**Finding a wanted surface energy among films that contain aluminium**

We search 14 films that contain aluminium for a surface energy of 2.3 J/m² within 0.1 J/m², computing one candidate at a time with PET-OMAD-S+D3(BJ) in UPET 0.3.1. The following table shows, for each candidate, the mean nearest-neighbour distance that earlier calculations report.

| candidate | crystal structure | film | mean nearest-neighbour distance (Å) |
|---|---|---|---|
| AlB2N3(100) | Imm2 | 5.5 Å | 1.5498 |
| AlB2P3(11-20) | P3m1 | 3.4 Å | 1.9274 |
| Al5As2P3(11-20) | R3m | 5.9 Å | 2.3519 |
| GaAlSb2(100) | P-4m2 | 10.9 Å | 2.6218 |
| Al3SbAsP(010) | Cm | 6.1 Å | 2.4061 |
| AlGa2As2P(11-20) | P3m1 | 7.9 Å | 2.3757 |
| Sc2AlInN4(11-20) | P3m1 | 6.9 Å | 1.9683 |
| AlGaInN3(11-20) | P3m1 | 4.9 Å | 1.8834 |
| AlGa4Sb5(11-20) | R3m | 6.5 Å | 2.6240 |
| Al4GaP5(100) | Imm2 | 7.7 Å | 2.3226 |
| Al3Sb2P(100) | Imm2 | 10.5 Å | 2.4356 |
| Sc5AlN6(100) | C2/m | 14.1 Å | 2.1075 |
| AlBN2(11-20) | P3m1 | 7.1 Å | 1.5891 |
| Al2AsP(11-20) | R3m | 6.0 Å | 2.3580 |

Past results for films that contain aluminium guide the search. In these crystals a larger mean nearest-neighbour distance mostly means a lower surface energy. First you compute Al2AsP(11-20) and get 1.2 J/m². Since the value falls short of the target, AlGaInN3(11-20) comes next, with a smaller mean nearest-neighbour distance of 1.8834 Å. It gives 2.1 J/m². The value is too low. Next is AlBN2(11-20), whose mean nearest-neighbour distance of 1.5891 Å is smaller, and the result is 1.5 J/m². With AlBN2(11-20), the value moves the wrong way. The mean nearest-neighbour distance does not tell the whole story, so you keep searching. To raise the value, you take AlB2N3(100), with a smaller mean nearest-neighbour distance (1.5498 Å), and obtain 2.3 J/m². The value is close enough to 2.3 J/m², so this crystal is the answer.